### A search among films that contain antimony for a target ionisation energy

This section searches 10 films that contain antimony for one whose ionisation energy equals 5.65 eV, allowing a deviation of 0.03 eV. Each candidate is calculated separately in GPAW with HSE06@PBE. Structural relaxation had been carried out beforehand with PBE, and the resulting structures were used without further change.

The following table lists the band gap of the candidates, taken from earlier calculations.

```
candidate          crystal structure                    film  band gap (eV)
PbSbBrO2(100)                   I4mm                   7.9 Å            2.9
Sr4Sb2O(100)                  I4/mmm                  10.0 Å            0.9
AlGaSbP(11-20)                   R3m                   6.2 Å            0.7
Al4Ga2Sb3As3(100)                  –  8 Å, Sb at the surface            1.2
Al2SbAs(11-20)                   R3m                   4.2 Å            2.3
AlGa2Sb2As(100)                 Imm2                   4.3 Å            1.4
GaAlSb2(010)                  Pmc2_1                  22.7 Å            1.1
Al2GaSb2As(11-20)               P3m1                   4.3 Å            2.1
Al3Sb2As(11-20)                 P3m1                   4.3 Å            2.2
Ga4In2SbAsP4(100)                  –  8 Å, Sb at the surface            1.8
```

For films that contain antimony, previous results suggest that the band gap and the ionisation energy tend to rise together: those with a larger band gap mostly have a higher ionisation energy. This serves as a guide in the present search. The search begins with Al2SbAs(11-20), for which the calculation gives 5.74 eV. To lower the result, a candidate with a smaller band gap is selected, namely Al3Sb2As(11-20) (2.2 eV). It yields 5.65 eV. As this value is within the tolerance of the target, the search is concluded, and this crystal is the one sought.